Looking for the number of layers that gives BiTeCl (P6_3mc) the wanted energy above the bulk

We want the energy above the bulk of BiTeCl (P6_3mc) at 0.36 J/m², within 0.01 J/m², and need the number of layers that gets us there. Method: PBE+D3(BJ), program: Quantum ESPRESSO. The available settings are limited to 1, 2, 3 and 4 layers, and the answer must be sought among these.

Run 1 at 4 layers gives 0.43 J/m².

Since the first run already used an extreme setting and its value was too high, the search can only move one way. 2 layers is next and gives 0.35 J/m².

That meets the target: 2 layers gives 0.35 J/m², after two runs.